Finding the pressure that gives GaAs (zinc blende) a target density

Runs with Tersoff in LAMMPS are used to find the pressure at which the density of GaAs (zinc blende) equals 5.39 g/cm³ within 0.01 g/cm³. Calculations are available only at the following settings: 0, 1, 2 and 3 GPa.

At 2 GPa, the result is 5.46 g/cm³.

The value so far is too high. Since pressure raises the density, the next run moves to 0 GPa, which gives 5.32 g/cm³.

Drawing a straight line through the last two results puts the target near 1.0 GPa. At the nearest setting, 1 GPa, the result is 5.39 g/cm³.

The search is complete, since the result now meets the target of 5.39 g/cm³ within the tolerance. It used three runs.